We look for the biaxial strain in the (0001) plane at which Na3BrCl2 (P-6m2) has an in-plane stress of −0.9 GPa, within 0.2 GPa. The runs use r2SCAN in VASP 6.6.1. Only the following settings are available for calculation: -3, -1.5, +1.5 and +3 %.

At +1.5 %, the first run yields 0.8 GPa. The value so far is too high. Since more stretching needs more tensile stress, the next run uses −1.5 %. It gives −0.9 GPa. The result lies within the tolerance, and the search stops here, after two runs.